For AlIn3SbP3 (Amm2), the lattice parameter b is to be brought to 8.330 Å, within 0.010 Å, by choosing the share of P replaced by As. Calculations with LDA in SIESTA at different settings settle the question. Here the available settings are 0, 33.3, 66.7, 83.3 and 100 %, and results exist for no others.

The first run, at 66.7 %, gives 8.498 Å. That lies above the target. To learn which way to move, we add a run at 33.3 %, which gives 8.417 Å. The value moved the right way but not far enough. A run further on, at 0 %, gives 8.336 Å. This meets the target of 8.330 Å within the tolerance, which ends the search.